Target: a surface energy of 1.4 J/m², give or take 0.1 J/m². Candidates: 14 films that contain tantalum. Method: SevenNet-0 in SevenNet 0.13.0, one crystal per run.

From earlier calculations, the mean nearest-neighbour distance of each candidate is already known:

| candidate | crystal structure | film | mean nearest-neighbour distance (Å) |
|---|---|---|---|
| Ta2WSi6(001) | C222 | 19.6 Å | 2.5564 |
| Ta2AlGa(110) | Pmmm | 4.6 Å | 2.7345 |
| Ta2O5(010) | Pmmn | 6.6 Å | 1.9390 |
| TaWMo(100) | I4mm | 9.5 Å | 2.7019 |
| YTaO4(010) | P2/c | 16.6 Å | 1.9800 |
| TaAlO4(010) | Pbcn | 11.3 Å | 1.8511 |
| Ta2NbGe6(001) | C222 | 13.6 Å | 2.6603 |
| Ta2AsP(010) | Imm2 | 5.1 Å | 2.5370 |
| Ta2NbC3(001) | I4/mmm | 6.7 Å | 2.1800 |
| Ta2WMo(010) | Immm | 9.2 Å | 2.7175 |
| TaSi3C4(11-20) | P3m1 | 7.9 Å | 1.8680 |
| TiTaW2(010) | Cmm2 | 9.0 Å | 2.6860 |
| ZrTa2C3(010) | Immm | 4.6 Å | 2.1380 |
| TaCo2Mo(110) | Pmmm | 4.3 Å | 2.4230 |

For films that contain tantalum, earlier results point one way: a larger mean nearest-neighbour distance mostly comes with a higher surface energy. The choice of candidate follows this.

We start with Ta2NbC3(001), which gives 1.7 J/m². Too high. So next a crystal with a smaller mean nearest-neighbour distance: YTaO4(010), whose mean nearest-neighbour distance is 1.9800 Å. It gives 0.6 J/m². On a straight line through the last two points, the target needs a mean nearest-neighbour distance of roughly 2.1255 Å. Nearest among those left: ZrTa2C3(010), at 2.1380 Å. It gives 1.4 J/m². That matches the target of 1.4 J/m², so this crystal is the one, found after three runs.